Which of 11 crystals that contain indium has a bulk modulus of 185.63 GPa, within 6.00 GPa? The bulk modulus is calculated for one candidate at a time with PET-OMAD-S in UPET. Earlier calculations provide these values of the formation energy:

```
candidate,structure,formation energy (eV/atom)
LuScIn2N4,Cm,-0.8242
Al2GaInSb2P2,Cm,-0.1896
Sc4InN5,I4/mmm,-1.6225
InMo3S3,P6_3/m,-0.5619
GaIn3AsN3,Cm,0.0506
Al2InSbP2,Cm,-0.2983
AlGaInN3,P3m1,-0.6229
Al7In,P4/mmm,0.0728
Al2GaIn3Sb6,P3m1,-0.0808
In2CdSnSb4,Cm,-0.0275
Sc5InN6,P-3m1,-1.7098
```

Earlier results for crystals that contain indium show that a higher formation energy mostly goes with a lower bulk modulus. This guides the choice of candidates.

The first run is for InMo3S3. Its bulk modulus is 38.90 GPa.

Below the target. The search turns to Sc4InN5, whose formation energy is −1.6225 eV/atom, a lower value. Its result is 195.41 GPa.

The result is above the target. The next candidate should have a higher formation energy. LuScIn2N4, at −0.8242 eV/atom, gives 186.71 GPa.

This crystal is the match. The search took three runs.